We searched for the pressure that brought the volume per atom of LiAgSi2B2 (P-3m1) to 13.300 Å³, within 0.050 Å³, using PBE calculations in VASP 6.6.1. Only the settings 0, 1.5, 3, 4.5 and 6 GPa were accessible to the calculations.

Starting at 0 GPa, the calculation returned 13.583 Å³. The next setting followed from physics: pressure lowers the volume per atom. As the value was too high, we ran 1.5 GPa, which gave 13.313 Å³. This met the requirement, and no further runs were made.